Task: find the strain along [1-100] under uniaxial stress at which the volume per atom of HfVCN (R3m) reaches 10.555 Å³, within 0.008 Å³. Calculations with PET-OMat-S in UPET answer this. Only the following settings are available for runs: -1, 0, +1 and +2 %.

A first calculation at +1 % yields 10.608 Å³. The value is too high. Since stretching a crystal usually gives it more volume, the next run uses −1 %, which gives 10.502 Å³. From a straight line through the last two points, the target lies near 0.0 %. At 0 %, the nearest setting, the result is 10.555 Å³. This is close enough to 10.555 Å³. The search is complete.

All runs are collected in the following table in the order of execution.

| strain (%) | volume per atom (Å³) |
|---|---|
| 1 | 10.608 |
| −1 | 10.502 |
| 0 | 10.555 |